Our question is which of 10 crystals of three elements has a minimum direct gap of 3.461 eV, allowing a tolerance of 0.200 eV. We calculate the minimum direct gap with HSE03 in VASP 6.6.1, one candidate after another. Before these calculations, the crystal structures had already been relaxed with a different method, PBE.

For each candidate the mean atomic mass is known in advance, as the following table shows.

| candidate | structure | mean atomic mass (u) |
|---|---|---|
| TiSi2O6 | C2 | 22.23 |
| Zn2P2O7 | C2/m | 27.70 |
| AlInS3 | P6_3/mmc | 47.60 |
| SiGeO4 | C2 | 27.45 |
| In3AsP2 | P3m1 | 80.22 |
| GeSnO3 | Amm2 | 47.87 |
| Ce2ZrO6 | Immm | 51.94 |
| SiCO4 | Cmmm | 17.35 |
| Ga5InAs6 | Cm | 76.08 |
| Cs3HBr2 | P-6m2 | 93.26 |

A helpful pattern comes from earlier results for crystals of three elements: when the mean atomic mass is higher, the minimum direct gap is mostly smaller. We use this to decide where to look.

To get started, we calculate TiSi2O6 and obtain 5.611 eV.

The result is too high. Following our rule, we turn to Ce2ZrO6, which has a higher mean atomic mass of 51.94 u, and obtain 3.317 eV.

So this is the crystal we were looking for, with a result close enough to 3.461 eV. The search took two runs.